Question: which of 13 crystals of space group Cmc2_1 reaches a band gap of 0.7 eV, within 0.1 eV? I answer it one calculation at a time, with PBE in GPAW 26.7.0. The geometries come from an earlier PBEsol relaxation. I already have the mean atomic mass for each candidate. It is listed here:

```
candidate	mean atomic mass (u)
Ga2InSb3	103
Si2As2O	44
GePb3C2	120
Ba2Nb2O7	52
NaGe2N3	35
Rb2Se3	82
AlGaInN3	42
In3SbAs2	103
GeSnS2	64
TaVO4	49
YGa2N3	45
Si2N2O	20
K2S3	35
```

My choice follows earlier results for crystals of space group Cmc2_1, in which the band gap is mostly smaller where the mean atomic mass is higher. I start with Ba2Nb2O7. Its band gap comes out at 2.7 eV. Too high. Moving to a higher mean atomic mass, the next choice is Ga2InSb3 (103 u), which yields 0.0 eV. A straight line through the last two results puts the target at a mean atomic mass of about 90 u. Of those left, Rb2Se3 comes nearest, at 82 u. It gives 0.7 eV. This crystal meets the target. Done after three runs.